Locating a required transverse speed of sound among crystals of space group R3m

Among 9 crystals of space group R3m, one is sought whose transverse speed of sound lies within 0.090 km/s of 4.397 km/s. Each candidate is calculated in turn with PBE in Quantum ESPRESSO 7.5.

For each candidate, the volume per atom is already available from previous calculations, as follows.

| candidate | volume per atom (Å³) |
|---|---|
| ZnSiN2 | 10.75 |
| GeS | 21.05 |
| KNbO3 | 13.39 |
| Al2PN | 15.33 |
| SiGeSn2 | 28.98 |
| GeSe | 23.67 |
| B2PN | 8.87 |
| GeTe | 28.14 |
| Al2AsP | 22.17 |

Among crystals of space group R3m, earlier calculations indicate that a larger volume per atom usually goes with a lower transverse speed of sound, and the search is guided accordingly. Candidate 1: GeS. Result: 2.509 km/s. The result falls short of the target. The next candidate therefore has a smaller volume per atom: Al2PN (15.33 Å³), which gives 4.421 km/s. This is the crystal that was sought, and the search ends.